Given 13 crystals of three elements, we look for one whose refractive index equals 1.80 within 0.03, calculating candidates one by one with PBEsol in VASP 6.6.1. For each candidate, the band gap from earlier calculations is:

| candidate | structure | band gap (eV) |
|---|---|---|
| Li6H5F | C2/m | 3.70 |
| LiYO2 | P6_3/mmc | 3.35 |
| Mg2H3F | Imma | 4.10 |
| Ca3As2O8 | R-3m | 3.90 |
| SrNb2O6 | P4/mmm | 1.48 |
| Na3PS4 | P-42_1c | 2.14 |
| HfPdGe | half-Heusler | 0.60 |
| CsHF2 | I4/mcm | 6.57 |
| NbAlO4 | P2/c | 3.22 |
| CdGeO3 | R-3 | 1.56 |
| GaSiO3 | P-31m | 3.75 |
| Mg3CdTe4 | Pm | 1.79 |
| K8SeS3 | Pm-3m | 2.26 |

Earlier results for crystals of three elements show that those with a larger band gap mostly have a lower refractive index. This guides the choice of the next candidate.

For CsHF2, the first candidate, the calculation gives 1.47.

The result is below target, so a smaller band gap is called for. Ca3As2O8 has 3.90 eV and comes out at 1.88.

The line through the two most recent results reaches the target near a band gap of 4.42 eV. We take Mg2H3F (4.10 eV) and obtain 1.81.

Since this agrees with the target 1.80, the crystal sought has been found.